For AlGaAsN (P3m1), which biaxial strain in the (0001) plane gives a density of 4.591 g/cm³, within 0.010 g/cm³? We answer this with calculations in SevenNet 0.13.0, using SevenNet-l3i5. A run may be requested at -2, -1, 0, +1 and +2 %, but not at any other setting.

Starting at 0 %, we obtain 4.560 g/cm³. The current value is too low. It is known that stretching a crystal usually lowers its density, so the appropriate next step is -2 %, for which the value is 4.664 g/cm³.

Drawing a straight line through the last two results, we expect the target at about -0.6 %. The nearest setting we can use is -1 %. It gives 4.612 g/cm³. Since -1 % and 0 % are adjacent settings whose results lie on opposite sides of 4.591 g/cm³, and neither is close enough, no setting satisfies the tolerance. The best available is -1 %, which gives 4.612 g/cm³. Linear interpolation suggests the target would lie at about -0.6 %.

Below, the runs just described are listed in the order in which they took place.

| strain (%) | density (g/cm³) |
|---|---|
| 0 | 4.560 |
| -2 | 4.664 |
| -1 | 4.612 |